AlW3Mo4 (P2), mean nearest-neighbour distance. Want 2.6946 Å, within 0.0006 Å. Will scan shear strain between [010] and [100]. r2SCAN calculations in VASP 6.6.1. The available settings are 0, +1.2, +2.4 and +3.6 %. Nothing in between can be run.

Initial setting +3.6 %. Got 2.6899 Å. The value from the first run was too low. That run was already at an end of the available settings. So the search moves to the one side left. Next is +2.4 %, with 2.6945 Å. That is within the tolerance. We stop here.